I was looking for one among 11 crystals of space group Pm with a mean nearest-neighbour distance of 2.036 Å, to within 0.020 Å. Each candidate was calculated in turn in VASP using PBEsol.

Here is the mean atomic mass for each candidate, which was known beforehand.

```
candidate   mean atomic mass (u)
MgZn7Te8                    93.9
Al2Co5Cu3                   53.9
MgZn5Se3S3                  57.0
Si2Ge                       42.9
Zr4Al2SbP                   71.4
AlGaIn6N8                   56.1
AlGa2In3P6                  58.1
Al5Ni2Cu                    39.5
Al7GaP4N4                   27.4
YAl2GaN4                    33.6
ZrHf3Si2N2                  88.9
```

For crystals of space group Pm, a higher mean atomic mass had mostly gone with a larger mean nearest-neighbour distance in earlier results. I chose candidates with that in mind. The first candidate was AlGaIn6N8, and its mean nearest-neighbour distance came out as 2.057 Å. Too high, so I moved to a lower mean atomic mass and tried Al2Co5Cu3, whose mean atomic mass is 53.9 u. The result was 2.427 Å. The step to Al2Co5Cu3 led away from the target, against expectation, so the mean atomic mass did not tell the whole story. The search continued. Since the value was too high, I went for Al7GaP4N4, with a lower mean atomic mass of 27.4 u. It came out at 2.050 Å. After three runs, Al7GaP4N4 gave 2.050 Å, which was within tolerance.